Finding among crystals of space group R3 a crystal with a given Debye temperature

The target is a Debye temperature of 130 K, within 20 K, and the candidates are 13 crystals of space group R3. Calculations with SevenNet-0 in SevenNet 0.13.0 are run for one candidate after another. For all candidates, the mean atomic mass is available before the search begins. The values are as follows.

| candidate | mean atomic mass (u) |
|---|---|
| MgZnSn2O6 | 42.31 |
| In3AsO6 | 51.54 |
| AlGa3O6 | 33.21 |
| LaFe2BiO6 | 55.56 |
| Co3IrSi3Ge | 65.74 |
| V2AlGaO6 | 29.46 |
| CsInPb2F6 | 77.61 |
| ScFeBi2O6 | 61.48 |
| Li2TaPO6 | 32.18 |
| Li2NbAsO6 | 27.77 |
| Mg2SiGeSe6 | 62.32 |
| Y3GaO6 | 43.24 |
| ZrHf3Mo2N6 | 75.22 |

Earlier results for crystals of space group R3 show that those with a higher mean atomic mass mostly have a lower Debye temperature. The next candidate is chosen with this in mind.

The search begins with Li2TaPO6, which gives 685 K. The result is above the target. The search therefore moves to a crystal with a higher mean atomic mass, CsInPb2F6 (77.61 u), which gives 120 K. With this result inside the tolerance, the crystal is identified, and the workflow stops after two runs.